To find a crystal among 11 crystals of space group Pmmn with a volume per atom of 11.087 Å³ (within 0.400 Å³), candidates were calculated one after another at the PBE level using VASP.

The mean atomic mass of each candidate, which was already known, is listed in the following table.

```
candidate	mean atomic mass (u)
FePd3	93.78
Ta3Cr2Ga6	96.83
HfNbN2	74.85
TiAgPd2	92.14
HfNbO4	55.90
OsB2	70.62
Tm3Al6Co2	71.50
TbCo8As2P3	62.37
La2CoPtSi2	98.00
Al2AsP	39.96
LaIn6Fe3	99.54
```

The choice among the candidates is guided by earlier results for crystals of space group Pmmn, in which a higher mean atomic mass mostly came with a larger volume per atom.

For the first candidate, TiAgPd2, the calculation gives 15.784 Å³.

Being too high, this led us to a candidate with a lower mean atomic mass, namely OsB2 (70.62 u), for which the calculation gives 9.269 Å³.

On a linear estimate from the two most recent results, the target corresponds to a mean atomic mass near 76.63 u. The closest remaining candidate is HfNbN2, at 74.85 u. Its result is 11.177 Å³.

With this result, the search has found the crystal it was looking for, after three runs.